The aim is the pressure that brings the density of Sn2TeS (P4/mmm) to 5.575 g/cm³, within 0.010 g/cm³. Calculations with RPBE in VASP answer this. Runs exist for 0, 0.5, 1 and 2 GPa and for no other setting.

Starting at 0 GPa, the result is 5.443 g/cm³. 0.5 GPa is chosen next because the value is too low and pressure raises the density. It gives 5.507 g/cm³.

A straight line through the last two runs reaches the target at about 1.03 GPa. The nearest available setting, 1 GPa, gives 5.570 g/cm³. The result matches the target of 5.575 g/cm³ within tolerance, and no further runs are needed.